At which pressure does the density of Rh (fcc) reach 12.48 g/cm³, within 0.03 g/cm³? Calculations with r2SCAN in GPAW answer this. Calculations are available only at 0, 5, 10 and 15 GPa.

The search starts at 0 GPa. This gives 12.27 g/cm³.

The result so far was too low. Since pressure raises the density, the next run used 5 GPa. It gave 12.48 g/cm³.

The result lies within the tolerance. No further runs were needed.